The question is which biaxial strain in the (111) plane brings the minimum direct gap of NaF (rock salt) to 10.559 eV, within 0.020 eV. Calculations with G0W0@PBE in ABINIT answer it. Structures: relaxed with PBE prior to these calculations. The available settings are limited to -2, -1, 0, +1 and +2 %.

First run, at 0 %: 10.424 eV.
This is below the target. To find which way to go, a second run follows at -2 %. It gives 10.555 eV.
The run at -2 % meets the target of 10.559 eV with 10.555 eV, after two runs.